We look for the pressure that brings the density of Ti5TlSe8 (C2/m) to 6.00 g/cm³, to within 0.02 g/cm³, calculating with PET-MAD-S 1.6 in UPET. Calculations were possible only at 0, 1, 2 and 3 GPa.

Our first run is at 0 GPa, and it comes out at 5.88 g/cm³. The value so far is too low. Since pressure raises the density, the next setting should lie on the side that corrects this, so we try 2 GPa, which gives 6.11 g/cm³. The straight line through the last two points meets the target at roughly 1.0 GPa. At 1 GPa, the closest available setting, the result is 6.00 g/cm³. The result is within the tolerance, so the search is complete after three runs in total.